MgO (rock salt): dependence of the density on biaxial strain in the (110) plane

Target: a density of 3.543 g/cm³ (tolerance 0.009 g/cm³) for MgO (rock salt), adjusted through the biaxial strain in the (110) plane. Method: r2SCAN+rVV10, VASP. Within this data set, the setting takes the values -1, 0, +1 and +2 % only.

The first run, at 0 %, gives 3.652 g/cm³. The result is too high. The side of the next step is fixed by the fact that stretching a crystal usually lowers its density, and the run at +1 % gave 3.594 g/cm³. A linear estimate based on the last two runs gives about +1.9 %. Of the available settings, +2 % is closest. It yields 3.537 g/cm³. With this result inside the tolerance, the search is complete. It required three runs.

The complete set of runs, in the order performed, is given in the following table.

```
strain (%)  density (g/cm³)
0                     3.652
1                     3.594
2                     3.537
```